Calculations with HSE03 in VASP determine at which pressure the volume per atom of BeTe (NiAs type) reaches 16.95 Å³, to within 0.20 Å³. No setting other than 0, 5, 10 and 20 GPa can be run.

At 0 GPa, the first run yields 19.03 Å³. So far the result is too high. Because pressure lowers the volume per atom, the search moves to 10 GPa. The result there is 17.03 Å³. The result lies close enough to 16.95 Å³, within the tolerance, and the search is complete.